The target is a volume per atom of 16.26 Å³ for ZrTi3Si3Ge (Pm), within 0.03 Å³, and the setting to be found is the biaxial strain in the (001) plane. All runs use r2SCAN in GPAW. Calculations can be run only at the following settings: 0, +1.2, +2.4 and +3.6 %.

We start at 0 %, which gives 15.83 Å³.

So far the result is too low. It is known that stretching a crystal usually gives it more volume, and this points to +2.4 % as the next setting. That run gives 16.26 Å³.

That result is close enough to 16.26 Å³, and the search stops.